### How to set the pressure so that KF (rock salt) reaches a chosen band gap

We want the pressure at which KF (rock salt) has a band gap of 6.8 eV, give or take 0.1 eV. The runs below use PBEsol in Quantum ESPRESSO. The choice is limited to 0, 2.5, 5, 7.5 and 10 GPa, so any answer has to be one of those.

The first run, at 0 GPa, gives 6.1 eV. Too low on the first try, and that try was already at one end of the range. So the remaining candidates all lie on one side, and the next run uses 5 GPa, giving 6.8 eV. That meets the target within the tolerance, and the search ends here.